## Finding the share of Se replaced by Te that gives HfSeS (P2_1/m) the wanted lattice parameter c

Our question is this: which share of Se replaced by Te brings the lattice parameter c of HfSeS (P2_1/m) to 6.398 Å, to within 0.007 Å? To find out, we run calculations with PBE+D3(BJ) in VASP 6.6.1. We can only run the calculations at the following settings: 0, 25, 50, 75 and 100 %. Values in between are not available.

The first run, at 25 %, gives 6.362 Å.

This value is below the target. With only one run, we cannot yet tell which direction helps, so we try 50 % next and get 6.397 Å. That is close enough to the target of 6.398 Å, so the search stops here after two runs.